Here, 11 crystals that contain cadmium are candidates, and the task is to find one whose formation energy is -0.53 eV/atom, within 0.02 eV/atom. Formation energy is calculated for each in turn with PBEsol in the unnamed plane-wave code. Below, the known mean atomic mass is given for each candidate.

```
candidate,structure,mean atomic mass (u)
CdHg2Se2S,Cmc2_1,117.27
Cd8Te6SeS,Cm,110.99
Cd5S4O,I-4m2,70.63
CdAg2SiS4,I-42m,60.56
Zn5CdTe3Se3,P31m,88.25
YCdGe,P6_3/mmc,91.32
CdHg4S5,I-4m2,107.51
MnCdC2O6,R-3,28.74
HgCdTe2,Cm,142.05
Cd3Hg2SeS4,I-4m2,94.56
K2SrCdSb2,Pmc2_1,86.96
```

Earlier results for crystals that contain cadmium show that those with a higher mean atomic mass mostly have a higher formation energy, and this guides the choice. Starting with HgCdTe2, the formation energy comes out as -0.26 eV/atom. CdHg2Se2S follows, as its mean atomic mass of 117.27 u is lower and the last result was too high. The result is -0.33 eV/atom. Since the result is too high, Cd3Hg2SeS4 is chosen for its lower mean atomic mass (94.56 u). It gives -0.46 eV/atom. Drawing a straight line through the last two results points to a mean atomic mass of about 82.33 u. K2SrCdSb2, with 86.96 u, is nearest among those left and gives -0.63 eV/atom. Using a straight line through the last two results, the target mean atomic mass is about 91.43 u. Among the remaining candidates YCdGe is closest, at 91.32 u, and yields -0.52 eV/atom. This is within the tolerance of the target, so this crystal is the one sought.